**Finding the biaxial strain in the (010) plane for a target mean nearest-neighbour distance in PtIr7 (Cmmm)**

Target: a mean nearest-neighbour distance of 2.6706 Å ± 0.0040 Å for PtIr7 (Cmmm), by adjusting the biaxial strain in the (010) plane. Calculations: PBEsol, VASP 6.6.1. Runs are restricted to -2.4, -1.2, 0, +1.2 and +2.4 %, and no other settings can be requested.

We start at 0 % and obtain 2.7004 Å. So far the result is too high. It is known that stretching a crystal usually moves its atoms apart, so −2.4 % is the next setting to try. It gives 2.6414 Å. A straight line through the last two runs reaches the target at about −1.2 %. The nearest available setting is −1.2 %, which gives 2.6719 Å. That is close enough to the target of 2.6706 Å, and no further runs are needed.